Calculations with Elk 10.4.9 at the LDA level are applied to 8 crystals that contain tungsten, one at a time, to find a crystal whose band gap is 0.96 eV within 0.02 eV. Before these calculations, all structures were relaxed using r2SCAN+rVV10.

The following table records the mean atomic mass, already known for every candidate.

| candidate | mean atomic mass (u) |
|---|---|
| W2Mo2Se7S (P3m1) | 95.37 |
| W4Te7Se (P3m1) | 142.29 |
| WMoTe4 (P-6m2) | 131.70 |
| WSe2 (P6_3/mmc) | 113.93 |
| WS2 (P6_3/mmc) | 82.65 |
| WMoSe4 (P-6m2) | 99.28 |
| ReWTe4 (P-6m2) | 146.74 |
| WTe2 (P6_3/mmc) | 146.35 |

Since earlier results for crystals that contain tungsten show that those with a higher mean atomic mass mostly have a smaller band gap, the mean atomic mass of each candidate offered a guide to where its band gap would lie.

WMoSe4 is taken as the first candidate and yields 0.88 eV. As the result falls short of the target, the search turns to a crystal with a lower mean atomic mass, namely W2Mo2Se7S (95.37 u), and obtains 0.56 eV. The result for W2Mo2Se7S has moved away from the target, contrary to the rule of thumb, so the mean atomic mass is evidently not all that matters. Since the target is undershot, the next candidate is WS2, whose mean atomic mass is lower at 82.65 u, and it returns 0.96 eV. This value matches the target of 0.96 eV within the tolerance, so this crystal is the one sought.